### MgZnO2 (R3m): finding the biaxial strain in the (0001) plane that gives a target density

To find the biaxial strain in the (0001) plane at which MgZnO2 (R3m) has a density of 4.198 g/cm³, within 0.006 g/cm³, a series of PBEsol calculations was run in Quantum ESPRESSO. Only the settings -0.75, 0, +0.75 and +1.5 % were available for the runs.

The search begins at 0 %, with a result of 4.273 g/cm³.

At this point the result is too high. It is known that stretching a crystal usually lowers its density. This points the search toward +0.75 %, where the value is 4.234 g/cm³.

According to a straight line through the previous two runs, the target lies at about +1.44 %. At +1.5 %, the setting closest to this, the calculation gives 4.195 g/cm³.

The result lies within the tolerance, and the search is complete after three runs.

For reference, the runs described so far are listed below in the order of calculation.

```
strain (%)  density (g/cm³)
0                     4.273
0.75                  4.234
1.5                   4.195
```